Which of the 10 crystals of space group P-4m2 has a Young's modulus of 79.1 GPa? A result within 2.0 GPa is accepted, and the Young's modulus is obtained for each candidate separately from PBEsol calculations in VASP.

Earlier calculations give the mean nearest-neighbour distance of the candidates, which is tabulated below.

| candidate | mean nearest-neighbour distance (Å) |
|---|---|
| Al2TeC | 2.180 |
| Ga2SbP | 2.458 |
| Ga3InSb4 | 2.677 |
| Ti2Pt2SiGe | 2.538 |
| Ca2CdSe2F2 | 2.466 |
| Al4Sb3As | 2.603 |
| Al3InSb2As2 | 2.575 |
| Ge3Pb | 2.555 |
| Al2Ga2Sb3P | 2.566 |
| In3AgSb2Te2 | 2.787 |

The selection is guided by earlier results for crystals of space group P-4m2, in which a larger mean nearest-neighbour distance mostly accompanies a lower Young's modulus. A first calculation is made for Al2Ga2Sb3P, giving 82.0 GPa. This is too high, so a crystal with a larger mean nearest-neighbour distance is taken next: Al3InSb2As2, whose mean nearest-neighbour distance is 2.575 Å. It gives 77.5 GPa. Since the target of 79.1 GPa is met within the tolerance, this crystal is taken as the answer.